For Li2La2Ti3O10 (I4/mmm), we search for the pressure that gives a lattice parameter c of 25.6189 Å within 0.1000 Å, using PBEsol in Quantum ESPRESSO 7.5. For this question, the data set offers runs at 0, 4, 8, 12 and 16 GPa and nowhere else.

The search begins at 16 GPa, which gives 23.6894 Å. So far the result is too low. Because pressure usually shortens the lattice parameters, the next run uses 12 GPa and obtains 24.1778 Å. The last two runs, joined by a straight line, point to about 0.2 GPa. The closest available setting, 0 GPa, gives 26.2510 Å. A straight line through the two latest runs hits the target at roughly 3.7 GPa. At 4 GPa, the nearest available setting, the result is 25.5661 Å. The target, 25.6189 Å, is reached within the tolerance, and the search stops.

All runs mentioned above appear in the table below, from first to last.

| pressure (GPa) | c (Å) |
|---|---|
| 16 | 23.6894 |
| 12 | 24.1778 |
| 0 | 26.2510 |
| 4 | 25.5661 |